# Finding a crystal with a chosen density among crystals of space group P4mm

The aim is to find which of 10 crystals of space group P4mm has a density of 6.2 g/cm³, to within 0.2 g/cm³. The density is calculated with r2SCAN+rVV10 in VASP 6.6.1, one candidate at a time.

The search is guided by the mean atomic mass, known for all candidates and given below.

```
candidate   mean atomic mass (u)
BiFeO3                        63
ZnPb3O4                       94
GeSnCl2O2                     49
MnFeCo3Ni3                    58
Ge3Sn5O8                      59
KTiO3                         27
Ca2GeSnF8                     35
ZnCdSnO3                      57
Pb4TeSe3                     149
ZnCdGeO3                      50
```

The choice is guided by earlier results for crystals of space group P4mm: within that group, those with a higher mean atomic mass mostly show a higher density.

The first calculation, for Ca2GeSnF8, yields 4.3 g/cm³. Too low, so the search moves to a higher mean atomic mass. BiFeO3, at 63 u, yields 8.0 g/cm³. A linear estimate based on the last two results puts the required mean atomic mass at about 49 u. The nearest candidate left is GeSnCl2O2, with 49 u, and the calculation gives 5.0 g/cm³. Joining the last two results by a straight line gives a mean atomic mass of about 55 u for the target. ZnCdSnO3, with 57 u, is the closest of those remaining and gives 6.2 g/cm³. Being within the tolerance, this crystal satisfies the search, and no further candidates are examined.